Pressure and the lattice parameter a of VMoN2 (P4/mmm): locating a target value

The task is to find the pressure at which VMoN2 (P4/mmm) has a lattice parameter a of 3.005 Å. A deviation of 0.001 Å is allowed. Each run is a calculation with PBE, done in SIESTA 5.4.2. A calculation is possible at 0, 3, 6 and 9 GPa, but at no other setting.

We start at 0 GPa. The result is 3.014 Å.

We have a value that is too high. It is known that pressure usually shortens the lattice parameters. This points to 6 GPa as the next setting. That run gives 2.994 Å.

Fit a straight line to the last two points. The target falls at about 2.7 GPa. So the next run is at 3 GPa. It gives 3.004 Å.

This is within the tolerance, so the search ends.